Ga4SbAs2P (Cm): the share of Ga replaced by Al needed for a target band gap

Calculations with PBEsol in the unnamed code determine at which share of Ga replaced by Al the band gap of Ga4SbAs2P (Cm) reaches 0.773 eV, to within 0.010 eV. Only the settings 0, 25, 50, 75 and 100 % can be computed.

Run one, at 100 %: 0.799 eV. Starting from an end of the range gave a value that was too high. All remaining settings lie on one side, and 50 % is next. The result is 0.516 eV. Since the target falls between the values at 50 % and 100 %, the run at 75 %, between them, comes next and gives 0.774 eV. The value falls within the tolerance, and no further runs are needed. Exactly 0.773 eV would follow at about 74.9 %, by interpolation between the runs.

For reference, the full set of runs follows in chronological order.

```
share replaced (%),band gap (eV)
100,0.799
50,0.516
75,0.774
```